Suppose we need SrZrFe4 (F-43m) with a maximum atomic spin moment of 1.88 μB, within 0.02 μB. Which pressure achieves this? Calculations with PBE in GPAW 26.7.0 will tell. Calculations are available only at the following settings: 0, 4, 8, 12 and 16 GPa.

We begin at 12 GPa and obtain 1.67 μB. This is too low. With one point we cannot tell which way to go, so a second run is made at 8 GPa. It gives 1.77 μB. Next, a straight line through the two latest points suggests about 3.6 GPa. The nearest available choice, 4 GPa, yields 1.88 μB. We have reached the target of 1.88 μB within the tolerance, so we stop.